## Screening films that contain sulfur by ionisation energy

Search across 9 films that contain sulfur. Target ionisation energy: 5.057 eV ± 0.060 eV. Each candidate is run with HSE06 in VASP 6.6.1. All structures were relaxed with r2SCAN before these calculations.

Earlier calculations supply band gap for all candidates, listed below.

```
candidate         crystal structure    film  band gap (eV)
SnPbTeS(100)                   Pmmn   8.7 Å           0.98
PbS(001)                  rock salt  14.9 Å           1.37
Pb2TeS(11-20)                  R-3m   8.7 Å           1.71
MnZnS2(11-20)                  P3m1   5.8 Å           2.79
Pb3Se2S(001)                   Immm  19.2 Å           0.78
Cd4Te2SeS(11-20)                R3m  11.0 Å           1.98
NaYbS2(11-20)                  R-3m   3.9 Å           4.05
Sn3TeSeS(11-20)                P3m1   4.2 Å           1.66
PtS(101)                   P4_2/mmc  15.1 Å           1.38
```

Earlier results on films that contain sulfur show a trend: where band gap is larger, ionisation energy is mostly higher. Candidates are chosen with this in mind. Run 1, Cd4Te2SeS(11-20): 5.920 eV. The result is above target, so Pb3Se2S(001), with a smaller band gap of 0.78 eV, is next. It gives 4.827 eV. Straight-line estimate for band gap: 1.03 eV. Of the remaining crystals, SnPbTeS(100) (0.98 eV) comes closest. Result 4.475 eV. SnPbTeS(100) moves away from the target despite its band gap. The rule of thumb is only rough. Result too low. Next candidate Pb2TeS(11-20), band gap 1.71 eV, larger than before. Result 5.035 eV. Target met. This crystal ends the search after four runs.